At which pressure does the mean nearest-neighbour distance of Zn3SnO4 (P3m1) reach 2.036 Å, within 0.002 Å? Calculations with PET-OMat-S in UPET 0.3.1 answer this. Only the settings 0, 2, 4 and 8 GPa are available for calculation.

The search opens at 0 GPa with a result of 2.040 Å. The value so far is too high. Since pressure usually brings the atoms closer together, the next run moves to 2 GPa, which gives 2.029 Å. Between 0 GPa and 2 GPa, which are adjacent settings, the result passes through 2.036 Å somewhere, but neither setting lands close enough. 0 GPa gets nearest, at 2.040 Å. A straight-line estimate places the crossing at about 0.7 GPa.